Calculations with VASP, using PBE, are employed to determine the biaxial strain in the (001) plane at which the mean nearest-neighbour distance of YRe2SiC (Cmcm) equals 2.206 Å to within 0.001 Å. Calculations are, however, available only at -2, -1, 0, +1 and +2 %, so the answer must be drawn from these settings alone.

The calculation at 0 % returns 2.211 Å.

Because stretching a crystal usually moves its atoms apart, a value that is too high indicates which side of the range to explore. The next run, at -2 %, yields 2.200 Å.

A linear estimate from the last two points places the target near -0.9 %, so the next run is at -1 %, the closest setting available. It gives 2.206 Å.

This falls within the tolerance, and the search concludes after three runs.